Target: a band gap of 8.8 eV, within 0.1 eV, for one of 9 crystals that contain oxygen. Calculations are done one at a time with GLLB-SC in GPAW. Before these calculations, all structures had been relaxed using PBEsol. Already available for all candidates is the mean atomic mass:

| candidate | structure | mean atomic mass (u) |
|---|---|---|
| Hf3SnO8 | P-4m2 | 65.18 |
| Y2Si2O7 | C2/m | 31.45 |
| AlBiO3 | R3m | 56.79 |
| Ba2PbO4 | I4/mmm | 77.98 |
| Na2HgO2 | I4/mmm | 55.71 |
| RbCdH2I3O | Cc | 74.57 |
| Hf3TiO8 | C222 | 59.28 |
| ZrHf3O8 | I-42m | 62.89 |
| ScAlGa2O6 | R3 | 30.74 |

Among crystals that contain oxygen, a higher mean atomic mass mostly goes with a smaller band gap, according to earlier results. The choice follows this. Run 1 is AlBiO3. Result: 5.1 eV. The result is below target. Next comes Y2Si2O7, whose mean atomic mass is lower at 31.45 u, and it gives 8.9 eV. That matches. Search done after two runs.